### The electron affinity of InN (zinc blende) as a function of thickness of a film with (110) faces

We ask at which thickness of a film with (110) faces the electron affinity of InN (zinc blende) reaches 5.15 eV, within 0.02 eV. LDA calculations in Quantum ESPRESSO answer this. Structural relaxation was done separately, with PBE. Calculations are available only at 3.6, 5.4, 7.1 and 8.9 Å.

Run one uses 3.6 Å and gives 4.71 eV.

The search began at an end of the available settings. That result falls short of the target. The next candidate is 5.4 Å, on the only side left. It yields 4.96 eV.

This moves toward the target but falls short. At 8.9 Å, further on, the result is 5.15 eV.

The tolerance is met, and the search ends here.

All runs described above are listed below in order.

| thickness (Å) | electron affinity (eV) |
|---|---|
| 3.6 | 4.71 |
| 5.4 | 4.96 |
| 8.9 | 5.15 |